Here the aim is to adjust the biaxial strain in its plane until the electron affinity of Ge2SeS (single layer) comes within 0.002 eV of 3.345 eV. Each run is a calculation with PBEsol in GPAW 26.7.0. Only the settings -2, -1, 0, +1 and +2 % are available for the calculations.

Our starting point is 0 %, which gives 3.350 eV.

The result exceeds the target. With only one point, the right direction is unknown, so a second calculation follows at −1 %. It gives 3.344 eV.

This lies within the tolerance, and we stop the search at this point.

Interpolating between the calculated points, we expect exactly 3.345 eV at about −0.83 %.